Which of 10 gold-doped crystals has a change in volume per atom of 1.676 %, give or take 0.100 %? To answer this, we calculate the change in volume per atom of one candidate after another, using PBEsol in VASP.

From earlier calculations we know the distance to the site's neighbours of each candidate, and these values are collected in the table that follows.

| candidate | crystal structure | defect | mean distance to neighbours (Å) |
|---|---|---|---|
| Mg2AsI | P3m1 | Au-doped, −0.75% biaxial strain in the (0001) plane, cell of 36 atoms | 2.52 |
| TaRuWMo | F-43m | Au-doped, cell of 32 atoms | 2.78 |
| SrZn13 | Fm-3c | Au-doped, cell of 28 atoms | 2.67 |
| HfNi2Si2 | I4/mmm | Au-doped, cell of 25 atoms | 2.40 |
| MgZnO2 | R-3m | Au-doped, cell of 28 atoms | 2.30 |
| MgZn2 | P6_3/mmc | Au-doped, cell of 36 atoms | 3.01 |
| Co2NiS4 | spinel | Au-doped, cell of 28 atoms | 2.33 |
| NiF2 | P4_2/mnm | Au-doped, cell of 24 atoms | 2.21 |
| MgNi | CsCl type | Au-doped, cell of 32 atoms | 2.69 |
| In2Pt | antifluorite | Au-doped, cell of 24 atoms | 2.82 |

Among gold-doped crystals, earlier results show that the change in volume per atom is mostly smaller when the distance to the site's neighbours is larger, which gives us a sensible order in which to test the candidates.

We start with Au-doped MgZn2, whose change in volume per atom comes out as -0.863 %. Because the value is below the target, we look for a smaller distance to the site's neighbours and take Au-doped SrZn13 (2.67 Å). Its result is 1.698 %. This crystal is therefore the one we were looking for, and the search ends here.